For ZnHgSeS (R3m), the biaxial strain in the (0001) plane is sought at which the in-plane stress comes to 1.339 GPa (within 0.300 GPa). Calculations with PBEsol in Quantum ESPRESSO were used for this. The available settings are limited to -3, -1.5, +1.5 and +3 %.

The initial run was done at −1.5 % and yields −1.405 GPa. The value so far is too low. Since more stretching needs more tensile stress, the next run uses +3 %, which gives 2.615 GPa. A linear estimate from the last two runs puts the target at about +1.6 %. The closest setting available, +1.5 %, was used and gives 1.373 GPa. That lies within the tolerance, and no further runs were needed.